Search for a target maximum zone-centre phonon frequency without LO shift among crystals that contain sulfur

Aim: find which of 13 crystals that contain sulfur reaches a maximum zone-centre phonon frequency without LO shift of 373.96 cm⁻¹, give or take 10.00 cm⁻¹. Method PET-OMat-S, program UPET, one crystal at a time.

I collect the mean nearest-neighbour distance of each candidate from earlier calculations in the table below.

| candidate | structure | mean nearest-neighbour distance (Å) |
|---|---|---|
| Mg5ZnSe5S | Pm | 2.5294 |
| MgCdSnS3 | P3m1 | 2.7313 |
| ZnPbS2 | R3m | 2.4892 |
| Sr2MnS4 | I4/mmm | 2.5262 |
| Cd3CoS4 | Amm2 | 2.4224 |
| Mg2Zn2CdS5 | R3m | 2.4115 |
| MnWSeS | P3m1 | 2.4725 |
| Sn3Se2S | Immm | 2.9657 |
| Zr3Te2S | R32 | 2.8180 |
| NiCuSe2S2 | P2/m | 2.2978 |
| ZnBe3Se2S2 | R3m | 2.1824 |
| HfSnS4 | P2_1/c | 2.5225 |
| Zn3BeSeS3 | P3m1 | 2.3085 |

I go by a trend from earlier results for crystals that contain sulfur: the ones with a larger mean nearest-neighbour distance mostly have a lower maximum zone-centre phonon frequency without LO shift.

1. I begin with NiCuSe2S2 and get 392.80 cm⁻¹.
2. That is above the target. I move to a larger mean nearest-neighbour distance and take Mg2Zn2CdS5 (2.4115 Å), which gives 375.42 cm⁻¹.

This crystal meets the target of 373.96 cm⁻¹, and the search is over.